This section asks which biaxial strain in the (001) plane gives GaAlSb2 (C2/m) a density of 6.077 g/cm³, within 0.010 g/cm³, and answers it with PBE calculations in VASP. Calculations can be done at -2, -1, 0, +1 and +2 % and at no other setting.

The first run, at +2 %, gives 5.804 g/cm³. It is known that stretching a crystal usually lowers its density. With the current value too low, the search continues at 0 %, which yields 5.953 g/cm³. A straight line through the last two runs reaches the target at about -1.7 %. The nearest setting available is -2 %, which gives 6.083 g/cm³. With this value the target of 6.077 g/cm³ is met, and no further run is needed.